Task: find the strain along [010] under uniaxial stress at which the transverse strain of TaAl2Co (Fmmm) reaches 0.30 %, within 0.04 %. Calculations with PBEsol in VASP answer this. Runs are possible only at -1.6, -0.8, +0.8 and +1.6 %.

A first calculation at −0.8 % yields 0.22 %.
The value is too low. Since a crystal that is stretched in one direction usually shrinks across it, the next run uses −1.6 %, which gives 0.43 %.
Look at −1.6 % and −0.8 %. No other setting lies between them. The target of 0.30 % falls between their results. But both results miss the tolerance. So the search ends with −0.8 % as the closest, at 0.22 %. Drawing a straight line between the two results gives about −1.10 %.